Which of the crystals of space group Pm that contain sulfur has the wanted effective hole mass

The task is to find a crystal with an effective hole mass of 0.32 mₑ, within 0.03 mₑ, among 12 crystals of space group Pm that contain sulfur. Calculations run one by one with LDA in GPAW 26.7.0. The crystal structures were relaxed beforehand with PBE+D3(BJ).

Table of band gaps, one per candidate, from earlier calculations:

```
candidate      band gap (eV)
Bi4SeS3Cl4               1.5
Bi4Sb4Te6SeS5            0.3
PtSnSeS3                 0.4
Mo4TeSeS6                0.4
ZrHf3Se3S5               0.3
W2Mo2Se5S3               0.7
Sb8Te4SeS7               0.4
W3MoSe4S4                0.6
Hf4SeS7                  0.6
Bi4Se3SCl4               1.5
Mo4TeSe6S                0.5
Sb8Se5S7                 0.8
```

The search relies on earlier results for crystals of space group Pm that contain sulfur. In these, the effective hole mass is mostly larger where the band gap is larger.

Sb8Se5S7 is calculated first. It gives 0.64 mₑ. Too high. So the next pick has a smaller band gap. W3MoSe4S4, with 0.6 eV, gives 0.79 mₑ. Unexpected: W3MoSe4S4 ends up further from the target. The band gap is not the whole story. The search continues. Since the value lies above the target, we take Bi4Sb4Te6SeS5, whose band gap is smaller at 0.3 eV. Its result is 0.21 mₑ. The value is too low, so the search moves to a larger band gap. PtSnSeS3 has 0.4 eV, and its result is 0.33 mₑ. This is the crystal the search was for. The search ends.